The task here is to find the biaxial strain in the (010) plane that brings the band gap of AlGa2InP4 (Pm) to 0.873 eV, with a tolerance of 0.009 eV. The answer comes from calculations with PBE using Quantum ESPRESSO 7.5. Calculations are available only at the following settings: 0, +0.5, +1 and +1.5 %.

We start at 0 % and obtain 1.053 eV. Since the first run already sat at one end of the range of settings and its value was too high, the remaining candidates all lie on one side of it. Of these, +1 % comes next, and it gives 0.934 eV. From a straight line through the two most recent results, the target lies at about +1.51 %. So the next run is at +1.5 %, the nearest available setting. It gives 0.868 eV. This lies close enough to the target, and we stop here.